**Setting the pressure to match a wanted density for Ti5Se4 (I4/m)**

We want to find the pressure at which Ti5Se4 (I4/m) has a density of 5.74 g/cm³, give or take 0.02 g/cm³. The runs use PET-OMat-S in UPET. Calculations are possible at 0, 2.5, 5 and 7.5 GPa, and at no other settings.

To begin, we calculate at 0 GPa. The result is 5.57 g/cm³. The current result is too low. It is known that pressure raises the density, so the search continues with 5 GPa. This gives 5.88 g/cm³. A linear estimate from the last two runs suggests 2.7 GPa. The nearest setting on offer is 2.5 GPa, and it gives 5.73 g/cm³. Since the value is within the tolerance, the workflow stops at this point.